The aim is to find, among 9 crystals of space group R-3m, one with a maximum zone-centre phonon frequency without LO shift of 249 cm⁻¹ to within 9 cm⁻¹. Candidates are calculated one after another using MACE-MPA-0 in MACE. Earlier calculations give the volume per atom of each candidate, as listed below.

```
candidate   volume per atom (Å³)
KSbO2                      17.32
LiInS2                     19.02
Hg2SeS                     23.26
AlPt                       15.03
Al2Ga2CoAu                 17.17
ZnCdCu8O10                  9.97
InAgS2                     20.45
ZrV4N5                      9.30
Zr5P3C2                    15.97
```

Earlier results for crystals of space group R-3m show that those with a larger volume per atom mostly have a lower maximum zone-centre phonon frequency without LO shift, and this guides the choice. The search starts with Hg2SeS, whose maximum zone-centre phonon frequency without LO shift is found to be 174 cm⁻¹. This is too low, so a crystal with a smaller volume per atom comes next: InAgS2, whose volume per atom is 20.45 Å³. It gives 246 cm⁻¹. With this value inside the tolerance, the search is complete after two runs.